## Determination of the pressure that gives HfNb3N4 (R-3m) a specified density

For HfNb3N4 (R-3m), the pressure is varied until the calculated density equals 10.12 g/cm³ within 0.01 g/cm³. All runs use PBEsol in Quantum ESPRESSO. Calculations are available only at the following settings: 0, 2, 4, 6 and 8 GPa.

The starting point is 0 GPa. The result there is 9.95 g/cm³. At this stage the result is too low. It is known that pressure raises the density. The search therefore moves to 4 GPa, where the value is 10.08 g/cm³. A straight line through the last two runs reaches the target at about 5.2 GPa. The nearest available setting is 6 GPa, which gives 10.14 g/cm³. The target of 10.12 g/cm³ lies between the results for the neighbouring settings 4 GPa and 6 GPa, but neither result is within the tolerance. The closest is 6 GPa, with 10.14 g/cm³. A straight line between the two results reaches the target at about 5.3 GPa.